Calculations with PBE in CP2K were run for Cs2Li2SiO4 (P-1) to find the biaxial strain in the (100) plane giving a minimum direct gap of 4.058 eV, within 0.020 eV. Only the settings -3.6, -2.4, -1.2 and 0 % were accessible to the calculations.

Starting at 0 %, the calculation returned 3.925 eV.

The opening run sat at one end of the range of settings, and its result was too low. That left settings on one side only, and the run at -2.4 % that followed gave 4.160 eV.

A linear estimate from the last two runs put the target at about -1.4 %, so we ran at -1.2 %, the closest setting available. It gave 4.046 eV.

At -1.2 %, the value of 4.046 eV met the target of 4.058 eV. In total, three runs were needed.